### Sr2BrN (R-3m): solving for the share of Sr replaced by Ba at a given mean nearest-neighbour distance

The task is to find the share of Sr replaced by Ba that puts the mean nearest-neighbour distance of Sr2BrN (R-3m) at 2.7630 Å, with a tolerance of 0.0030 Å. We calculate with PBEsol, using VASP. The available settings are 0, 25, 50, 75 and 100 %. There are no runs at any other setting.

We start at 100 %. That gives 2.9262 Å. We started at one end of the settings and landed too high. So the search continues on the only side left, with 75 %, giving 2.8497 Å. A straight line through the last two runs reaches the target at about 47 %. The nearest available setting is 50 %, which gives 2.8396 Å. That moved toward the target without reaching it. The next run, further on at 0 %, gives 2.7640 Å. Inside the tolerance. The search finishes after four runs.